**A search through crystals of space group Cm for a given Young's modulus**

Which of 10 crystals of space group Cm has a Young's modulus of 105.84 GPa, within 9.00 GPa? We calculate the Young's modulus for one candidate at a time. Each run uses PET-OMAD-S in UPET. Earlier calculations give the volume per atom of every candidate. These values are listed below.

| candidate | volume per atom (Å³) |
|---|---|
| Zn3CdTe2SeS | 25.6 |
| Al2Ga2P3N | 18.2 |
| TaNbMo4P6 | 14.5 |
| AlB4SbAs4 | 16.1 |
| AlGa3SbAs3 | 24.2 |
| Mg2ZnCdSeS3 | 23.0 |
| Cd4SeS3 | 25.6 |
| YAl2InN4 | 13.5 |
| Al3In2SbAs4 | 26.1 |
| TiTa4NbC6 | 10.8 |

Earlier results for crystals of space group Cm show a trend. Those with a larger volume per atom mostly have a lower Young's modulus. We use this to choose the next candidate.

1. The first candidate is Al3In2SbAs4. Its Young's modulus comes out as 73.79 GPa.
2. This is too low. So we pick a crystal with a smaller volume per atom: AlGa3SbAs3, with 24.2 Å³. It gives 87.77 GPa.
3. A straight line through the last two results puts the target at a volume per atom of about 21.7 Å³. Of the remaining candidates, Mg2ZnCdSeS3 comes nearest, with 23.0 Å³. It gives 51.17 GPa.
4. Against the rule of thumb, Mg2ZnCdSeS3 moved the result away from the target. So the volume per atom does not explain everything. The search continues. We are below the target. Next is Al2Ga2P3N, with a smaller volume per atom of 18.2 Å³. Its result is 111.57 GPa.

The tolerance is met. We have found the crystal we were looking for.